For TiAl (P4/mmm) I look for the biaxial strain in the (001) plane that brings the density to 3.886 g/cm³, give or take 0.007 g/cm³, using PBEsol in the unnamed code. Runs are possible at -1.5, 0, +1.5 and +3 % only, so I have to work with those points.

I start at 0 %, which gives 3.939 g/cm³. The value so far is too high. Since stretching a crystal usually lowers its density, I moved to +1.5 %, which gives 3.886 g/cm³. This is close enough to 3.886 g/cm³, and the search ends.